This search looked for the strain along [11-20] under uniaxial stress that brought the mean nearest-neighbour distance of ScCuTe2 (P3m1) to 2.661 Å, with a tolerance of 0.001 Å, using PBE in VASP 6.6.1. The set of settings at which runs could be made was restricted to -2, -1, 0, +1 and +2 %.

Starting at 0 %, the calculated value was 2.670 Å. The run left the value too high. As stretching a crystal usually moves its atoms apart, the setting was moved to -1 %, and the result was 2.665 Å. A straight line through the last two runs reached the target at about -1.8 %. The nearest setting available was -2 %, which gave 2.661 Å. This value was accepted as within the tolerance, which ended the search.